The search looks among 9 crystals that contain zinc for one with a band gap of 1.523 eV, within 0.070 eV. Each candidate is calculated in turn with WC in ABINIT. All structures were first relaxed with PBE. The values were then calculated on these structures.

Each candidate's mean atomic mass is known beforehand, as listed below.

```
candidate,mean atomic mass (u)
MgZnGa4O8 (F-43m),35.47
MgZnIn4O8 (F-43m),48.35
MgZnO2 (R3m),30.42
ZnCdO2 (P3m1),52.45
ZnPbSeS (Pmm2),95.90
Ba3ZnP2S (P4/mmm),81.63
Mg3ZnTe4 (P-43m),81.09
CaZnO2 (P3m1),34.36
ZnHgSeS (Pmm2),94.25
```

Among crystals that contain zinc, a higher mean atomic mass mostly goes with a smaller band gap, according to earlier results. The search made use of this.

The first candidate is ZnCdO2. Its band gap is 0.000 eV. The value is too low. The search moves to a lower mean atomic mass. MgZnO2, with 30.42 u, gives 1.581 eV. This crystal is the one sought. The search needed two runs in total.